### The pressure required for a chosen elastic constant C12 in Au (fcc)

In this exercise, the pressure is varied until the elastic constant C12 of Au (fcc) equals 152.9 GPa within 3.0 GPa. The values are calculated with PET-OMAD-S using UPET 0.3.1. Only the settings 0, 3, 6 and 12 GPa may be used for runs. Intermediate values are not accessible.

The first run, at 3 GPa, gives 167.7 GPa. This value is too high. One run alone cannot show which way to go, so we next calculate at 0 GPa, with the result 152.9 GPa. The result therefore meets the target within the tolerance. In total, two runs were needed.